# Matching a desired formation energy within crystals that contain chromium

Among 15 crystals that contain chromium, we seek one with a formation energy of −3.21 eV/atom to within 0.10 eV/atom, calculating the formation energy with r2SCAN in VASP for one candidate at a time. Earlier calculations provide the mean nearest-neighbour distance for every candidate, as summarised in the following table.

| candidate | structure | mean nearest-neighbour distance (Å) |
|---|---|---|
| HfTi5Cr2N8 | I4/mmm | 2.0756 |
| Sr2TiCrO6 | Fm-3m | 2.0830 |
| TiCrN2 | P4/mmm | 2.0915 |
| V3Cr5 | P4/mmm | 2.4640 |
| VCrO4 | Cmcm | 1.7537 |
| Cr3Sn | Pm-3n | 2.4449 |
| Cr3Re7 | P3m1 | 2.5963 |
| Cr5Mo3 | P4/mmm | 2.5460 |
| VCrF6 | R-3 | 1.9188 |
| NbCrSiC | Pmm2 | 2.2186 |
| MgCrN2 | P6_3/mmc | 2.0269 |
| Cr2B | I4/mcm | 2.1598 |
| Cr3NiAs4 | P-3m1 | 2.5211 |
| CrSb | NiAs type | 2.7680 |
| TiCrCN | Cm | 2.0960 |

In the case of crystals that contain chromium, earlier work shows that a larger mean nearest-neighbour distance is largely associated with a higher formation energy, and the search is steered accordingly. For the first candidate, Sr2TiCrO6, the calculated formation energy is −3.09 eV/atom. Since the result lies above the target, the next candidate should have a smaller mean nearest-neighbour distance. The choice is HfTi5Cr2N8 (2.0756 Å), giving −1.67 eV/atom. HfTi5Cr2N8 does not follow the expected trend, as its result lies further from the target. Evidently the mean nearest-neighbour distance is not decisive on its own, and further candidates are calculated. With the value too high, a smaller mean nearest-neighbour distance is sought, and VCrF6 (1.9188 Å) is selected. It returns −3.18 eV/atom. This crystal therefore meets the criterion of −3.21 eV/atom, and the search concludes after three runs.